The task is to find the biaxial strain in the (010) plane that brings the effective hole mass of Y2HfTiO7 (Cm) to 1.36 mₑ, within 0.01 mₑ. Each run is a calculation with LDA+U in SIESTA. Before these calculations, all structures had been relaxed with PBE. The calculations are limited to the settings -3, -2, -1 and 0 %.

Start with a run at -1 %. This gives 1.48 mₑ.

That is too high. A single point does not show the trend. A run at -2 % gives 1.42 mₑ.

A linear estimate from the last two runs gives about -3.0 %. The nearest setting we can use is -3 %. There the value is 1.36 mₑ.

That is close enough to 1.36 mₑ. No further run is needed.